## Finding the pressure that gives MgTiO3 (R-3) a chosen elastic constant C11

This section describes a search for the pressure that brings the elastic constant C11 of MgTiO3 (R-3) to 343.99 GPa, within a tolerance of 2.00 GPa. All runs used PBEsol in VASP. Only the settings 0, 2.5, 5 and 7.5 GPa are accessible in these calculations.

We started at 0 GPa, which gives 331.55 GPa. Because the first run was made at an extreme setting and its value came out too low, the search can move in one direction only. With 2.5 GPa, the result is 344.51 GPa. This is within the tolerance, so the search is complete.